Here the search is over 12 crystals that contain tellurium for a formation energy of -0.19 eV/atom, allowing 0.02 eV/atom. The calculations are done one at a time with PBE+D3(BJ) in VASP 6.6.1. The mean nearest-neighbour distance values below come from earlier calculations, one for each candidate.

```
candidate,structure,mean nearest-neighbour distance (Å)
In2BiSbTe6,Cm,2.983
ScTaTe2Se2,P3m1,2.703
TiMo3Te8,Pm,2.730
ZrWTe2S2,Pm,2.585
ZrSnTeSe3,P2_1/m,2.716
InSb3Te2Se4,R3m,2.879
V2W2TeSe7,P3m1,2.526
GaSb3Te4Se2,Pm,2.821
Bi3Sb3Te6Se2S,Cm,2.992
GaIn5Te2Se4,Cm,2.665
Mo2Sn2TeSe7,Pm,2.590
Sn4TeSeS6,Pm,2.625
```

To choose the next candidate, it helps that for crystals that contain tellurium a larger mean nearest-neighbour distance has mostly gone with a higher formation energy in earlier results. The first candidate, V2W2TeSe7, gives -0.55 eV/atom. Since the result is too low, I moved to a crystal with a larger mean nearest-neighbour distance, namely GaSb3Te4Se2 (2.821 Å), which gives -0.18 eV/atom. With this result the crystal counts as a match for -0.19 eV/atom, and no further candidates need to be checked.